**Transverse strain of FeNi9Pt2 (P4/mmm) as a function of strain along [001] under uniaxial stress**

Calculations with EAM, carried out in LAMMPS 22 Jul 2025, are used to find the strain along [001] under uniaxial stress that brings the transverse strain of FeNi9Pt2 (P4/mmm) to -0.41 %, within 0.08 %. Runs exist for -2, -1, +1 and +2 % only.

Starting at -2 % yields 0.84 %. The value so far is too high. Since a crystal that is stretched in one direction usually shrinks across it, the next setting is +1 %, on the side this points to. It gives -0.41 %. Here the result is close enough to -0.41 % to fall within the tolerance, which ends the search.